**Effect of strain along [0001] under uniaxial stress on the mean nearest-neighbour distance of AlGaSbAs (R3m)**

This search finds the strain along [0001] under uniaxial stress that brings the mean nearest-neighbour distance of AlGaSbAs (R3m) to 2.515 Å, with a tolerance of 0.001 Å. All runs were done with PBEsol in VASP. For this question, the choice is limited to 0, +0.5, +1 and +1.5 %, since those are the only settings at which runs are possible.

Starting at 0 %, we obtain 2.508 Å. At this point the result is too low. It is known that stretching a crystal usually moves its atoms apart. Following that, the next run uses +0.5 %, and the value there is 2.511 Å. From a linear estimate through the last two points, the target should be reached at roughly +1.17 %. Running at the nearest setting, +1 %, gives 2.515 Å. This is acceptably close to the target of 2.515 Å, so the search is complete.

The following table gives each run in turn, in the same order as they were made.

```
strain (%)  mean nearest-neighbour distance (Å)
0                                         2.508
0.5                                       2.511
1                                         2.515
```